**Adjustment of shear strain between [100] and [001] to reach a prescribed minimum direct gap for Sc6InN7 (Immm)**

Sought is the shear strain between [100] and [001] at which Sc6InN7 (Immm) has a minimum direct gap of 0.366 eV, within 0.003 eV. Calculations with LDA in Quantum ESPRESSO are used. Results can be obtained at 0, +2.25, +4.5 and +6.75 % and at no intermediate or additional settings.

At +2.25 %, a value of 0.372 eV is obtained. This is too high, and the direction is not yet known, so a second run is made at +6.75 %. It gives 0.451 eV. The step was in the wrong direction. At 0 %, on the opposite side, 0.364 eV is obtained. This is within the tolerance, and the search ends.